### Biaxial strain in the (0001) plane required for a target mean nearest-neighbour distance in AlGaO3 (R3)

The question here is at which biaxial strain in the (0001) plane the mean nearest-neighbour distance of AlGaO3 (R3) reaches 1.9029 Å, within 0.0020 Å. Calculations with PET-OMat-S in UPET 0.3.1 are used to answer it. Runs are possible at 0, +1, +2 and +3 % and at no other setting.

Starting at 0 %, the calculation gives 1.8969 Å. The value so far is too low. Since stretching a crystal usually moves its atoms apart, the next run moves to +1 %, which gives 1.9073 Å. The target of 1.9029 Å falls between the results of neighbouring settings 0 % and +1 %. Neither of these is within the tolerance, and there is no setting in between, so the search stops here. The closer of the two is +1 %, with 1.9073 Å. On a straight line between the two results, 1.9029 Å would be reached at about +0.6 %.